The question is which of 12 crystals of two elements has a maximum zone-centre phonon frequency without LO shift of 277 cm⁻¹, within 10 cm⁻¹. The maximum zone-centre phonon frequency without LO shift is calculated for one candidate at a time with PBEsol in VASP. Earlier calculations give the mean nearest-neighbour distance of each candidate, as listed below.

```json
[
  {"candidate": "TiRh3 (Cu3Au type)", "mean nearest-neighbour distance (Å)": 2.6861},
  {"candidate": "Ti2Cd (I4/mmm)", "mean nearest-neighbour distance (Å)": 2.7989},
  {"candidate": "Si7Sn (P-4m2)", "mean nearest-neighbour distance (Å)": 2.3907},
  {"candidate": "GeO2 (fluorite)", "mean nearest-neighbour distance (Å)": 2.0679},
  {"candidate": "Cu3Pd (I4/mmm)", "mean nearest-neighbour distance (Å)": 2.5741},
  {"candidate": "TaN (WC type)", "mean nearest-neighbour distance (Å)": 2.2177},
  {"candidate": "CoCu3 (Pmm2)", "mean nearest-neighbour distance (Å)": 2.4475},
  {"candidate": "GaRh (P2_13)", "mean nearest-neighbour distance (Å)": 2.5058},
  {"candidate": "TiAl (WC type)", "mean nearest-neighbour distance (Å)": 2.8349},
  {"candidate": "Pd2Pb3 (P-3m1)", "mean nearest-neighbour distance (Å)": 2.8898},
  {"candidate": "Ru3Sb (Pmmn)", "mean nearest-neighbour distance (Å)": 2.6727},
  {"candidate": "BaS2 (C2/c)", "mean nearest-neighbour distance (Å)": 2.4446}
]
```

For crystals of two elements, earlier results point to a link: a larger mean nearest-neighbour distance usually comes with a lower maximum zone-centre phonon frequency without LO shift. The search uses this as a guide.

The search opens with GaRh, which gives 262 cm⁻¹. With the result too low, CoCu3 is chosen for its smaller mean nearest-neighbour distance of 2.4475 Å. It yields 275 cm⁻¹. That value lies close enough to 277 cm⁻¹, and this crystal ends the search after two runs.